We want to know at which pressure the mean nearest-neighbour distance of Ni3Pd (Fm-3m) reaches 2.4445 Å, within 0.0040 Å. We answer this with PBEsol calculations in ABINIT. Runs are available at 0, 3, 6 and 12 GPa and at no other settings.

The search opens with a run at 0 GPa, which gives 2.4758 Å. The value obtained so far is too high. Since pressure usually brings the atoms closer together, the next run uses 6 GPa, which gives 2.4532 Å. The change was in the right direction but too small. Going further, to 12 GPa, gives 2.4330 Å. We therefore have to stop without a setting that meets the target. The results for 6 GPa and 12 GPa bracket the target of 2.4445 Å, but both miss the tolerance. 6 GPa comes closest, giving 2.4532 Å. A straight line between the two results crosses the target at about 8.6 GPa.